The question is at which biaxial strain in the (110) plane the strain normal to the plane of ScAl8Co4 (I4/mmm) reaches 0.9 %, within 0.1 %. I answer it with PET-OMat-S calculations in UPET. The available runs cover -1.6, -0.8, +0.8 and +1.6 %, with nothing in between.

My first run is at +1.6 %. It gives −1.0 %. The value so far is too low. Since a crystal that is stretched in a plane usually gets thinner across it, I move to +0.8 %, which gives −0.5 %. The linear estimate from the last two runs puts the target at about −1.44 %. At −1.6 %, the closest setting I can use, the value is 1.0 %. With 1.0 % at −1.6 %, the target is met after three runs.

Here are all of those runs in one table, in the order I made them.

```
strain (%)  normal strain (%)
1.6                      −1.0
0.8                      −0.5
−1.6                      1.0
```